A screen of films that contain thorium by surface energy

Which of 13 films that contain thorium has a surface energy of 1.18 J/m², within 0.04 J/m²? The surface energy was calculated for one candidate at a time with PET-OMat-S in UPET 0.3.1.

The table below gives, for each candidate, the mean nearest-neighbour distance obtained in earlier calculations.

```
candidate      crystal structure    film  mean nearest-neighbour distance (Å)
ThPd2Si2(100)             I4/mmm   4.2 Å                                 2.54
ThBi2(100)                P4/nmm   9.0 Å                                 3.22
ThCd2(10-11)              P6/mmm   8.0 Å                                 3.06
ThRu2Ge2(100)             I4/mmm   6.4 Å                                 2.58
ThN(001)               rock salt  12.8 Å                                 2.50
ThB12(001)                 Fm-3m  11.3 Å                                 1.79
ThSiO4(110)             I4_1/amd   5.0 Å                                 1.77
ThSbTe(100)               P4/nmm   4.4 Å                                 3.17
Th2Cu(101)                I4/mcm   6.7 Å                                 2.86
Th3Na(111)            Cu3Au type  11.4 Å                                 3.45
ThPdSn(110)         half-Heusler  11.9 Å                                 2.85
ThAg2(10-11)              P6/mmm  10.3 Å                                 2.93
ThPd(001)                   Pnma   5.8 Å                                 2.82
```

Earlier results for films that contain thorium show that those with a larger mean nearest-neighbour distance mostly have a lower surface energy. This tendency guides the choice of the next candidate.

Starting with ThPd2Si2(100), the result is 1.49 J/m². To lower the result, a candidate with a larger mean nearest-neighbour distance is needed. ThPd(001), at 2.82 Å, gives 1.22 J/m². This crystal meets the target within the tolerance and is the one sought.